The question is at which pressure the density of Zn2PbSbP (P4mm) reaches 6.43 g/cm³, within 0.03 g/cm³. Calculations with MACE-MPA-0 in MACE answer it. Values can be obtained at 0, 1, 2, 3 and 4 GPa, but not in between.

The first setting is 0 GPa. It gives 6.29 g/cm³.
So far the value is too low. It is known that pressure raises the density. The search therefore moves to 2 GPa, which gives 6.56 g/cm³.
By a linear estimate from the last two runs, the target lies at about 1.0 GPa. The next run is at 1 GPa, the closest setting. It gives 6.44 g/cm³.
This lies close enough to the target of 6.43 g/cm³. The search stops after three runs.